# Looking through crystals that contain gallium for a target band gap

Here is how I searched the 10 crystals that contain gallium for one with a band gap of 0.78 eV, to within 0.09 eV. Each band gap was calculated separately with LDA in CP2K 2026.2. The crystal structures themselves had been relaxed beforehand with PBE. Below is a table of the candidates with their mean atomic mass, known in advance.

\begin{tabular}{lrr}
\hline
candidate & structure & mean atomic mass (u) \\
\hline
AlGa3O6 & Cm & 33.21 \\
Al3Ga5N8 & Cm & 33.85 \\
Ga4Sb3N & Amm2 & 82.27 \\
Ga2Ni3Sb2 & C2/m & 79.86 \\
Mg2GaInO5 & P6\_3/mmc & 34.79 \\
GaFeAs2O6 & R3m & 37.14 \\
LaGa2Ni & Cmmm & 84.26 \\
GaIn3O6 & Cm & 51.02 \\
MnGa2Se4 & I-42m & 72.90 \\
Ca3Al2GaSb & Imm2 & 52.24 \\
\hline
\end{tabular}

Since earlier results for crystals that contain gallium show that a higher mean atomic mass mostly comes with a smaller band gap, I let this guide the choice.

1. To begin with I took Ga2Ni3Sb2, which gave 0.00 eV.
2. The value fell short, so I went on to MnGa2Se4, whose mean atomic mass of 72.90 u is lower. It came out at 0.41 eV.
3. That is too low, so next I took a crystal with a lower mean atomic mass: Ca3Al2GaSb, whose mean atomic mass is 52.24 u. It gave 0.00 eV.
4. Contrary to the rule of thumb, Ca3Al2GaSb took the value further from the target, which shows that the mean atomic mass does not decide everything. The search went on nonetheless. Being too low, the result pointed to a crystal with a lower mean atomic mass. That was Mg2GaInO5, at 34.79 u, with a result of 1.76 eV.
5. Since the result was above the target, I moved to GaIn3O6, with a higher mean atomic mass of 51.02 u, and got 0.81 eV.

That makes this crystal the one being looked for, and the search stops here.